At which strain along [001] under uniaxial stress does the transverse strain of ZnCdHg2Te4 (Pmm2) come to -0.5 %, within 0.1 %? I answered this with calculations using PBE in VASP. Only -2.4, -1.2, +1.2 and +2.4 % can be used as settings.

I started at +2.4 %, which gives -0.9 %.

At this point the result was too low. It is known that a crystal that is stretched in one direction usually shrinks across it, so the next run used +1.2 % and gave -0.5 %.

This is within the tolerance of the target, so I stopped the search here.